At which biaxial strain in the (110) plane does the density of Ba3TiO5 (I4/mcm) come to 5.601 g/cm³, within a tolerance of 0.007 g/cm³? This is established through calculations with rigid-ion Morse using LAMMPS. Calculations can be performed only at the following settings: -1, -0.5, 0, +0.5 and +1 %.

A first calculation is carried out at 0 % and returns 5.533 g/cm³.

It is known that stretching a crystal usually lowers its density. As the value at this stage is too low, the search proceeds to -1 %, which gives 5.601 g/cm³. The result is therefore close enough to the target of 5.601 g/cm³, and the search ends after two runs.